Using PBEsol in VASP, we look for the biaxial strain in the (0001) plane at which the volume per atom of MoSi2 (P6_222) equals 13.2 Å³ to within 0.1 Å³. Keep in mind that calculations are available only at 0, +1.2, +2.4 and +3.6 %, so the answer has to be one of these settings.

At +2.4 %, the first calculation yields 13.7 Å³. So far the result is too high. Recall that stretching a crystal usually gives it more volume. Following that, we try +1.2 % next and obtain 13.5 Å³. Fitting a straight line to the last two results suggests -0.6 %. Rounding to the nearest available setting, we run 0 % and get 13.2 Å³. This meets the target of 13.2 Å³ within the tolerance, so no further runs are needed.